# Finding a crystal of chosen effective hole mass among crystals of space group Ibam

The aim is to find, among 9 crystals of space group Ibam, one with an effective hole mass of 2.484 mₑ, to within 0.090 mₑ. The effective hole mass is calculated with PBE in VASP 6.6.1, one candidate at a time.

The minimum direct gap of each candidate, from earlier calculations, is listed below.

```
candidate   minimum direct gap (eV)
K2TiAs2                        0.34
Na2CdAu4S4                     1.90
Na2ZnSe2                       1.80
Cs2CdAu4S4                     2.15
Na2ZnS2                        2.37
KAuTe5                         0.53
ZnSiO3                         3.54
Sr2SCl2                        3.19
LiAg3O2                        0.76
```

Earlier results suggest that, within crystals of space group Ibam, the effective hole mass is mostly larger where the minimum direct gap is larger. This informs the next choice. First comes LiAg3O2. Its effective hole mass is 0.577 mₑ. As the value is below the target, Cs2CdAu4S4 is chosen next for its larger minimum direct gap of 2.15 eV. It yields 2.521 mₑ. The search ends with this crystal, which meets the target after two runs.